The search is among 10 crystals of space group P-3m1 that contain ruthenium. The target is a formation energy of -0.519 eV/atom, within 0.040 eV/atom. Calculations are made singly, with PBE in Quantum ESPRESSO.

The table below gives the known mean atomic mass of every candidate.

```
candidate  mean atomic mass (u)
Co2NiRu3                  79.96
Hg3Ru9B2C                103.00
Cu2Ru3                    86.06
Sc2AlRu3                  70.02
Co2Ru3                    84.22
Ti4Ru2CN                  52.45
RhRu5                    101.38
Ru5Mo                    100.22
Hg3Ru9BC2                103.08
HfRu2N3                   70.44
```

For crystals of space group P-3m1 that contain ruthenium, earlier results indicate that mean atomic mass and formation energy mostly rise together. The candidates are chosen with this in mind.

A first calculation is made for Hg3Ru9B2C. It gives 0.347 eV/atom. This is too high. So a crystal with a lower mean atomic mass is taken next: HfRu2N3, with 70.44 u. It gives -0.156 eV/atom. The value is too high. The next candidate, Ti4Ru2CN, has a lower mean atomic mass (52.45 u). For it, -0.840 eV/atom is obtained. The value is too low. The next candidate, Sc2AlRu3, has a higher mean atomic mass (70.02 u). For it, -0.536 eV/atom is obtained. The crystal sought has therefore been found.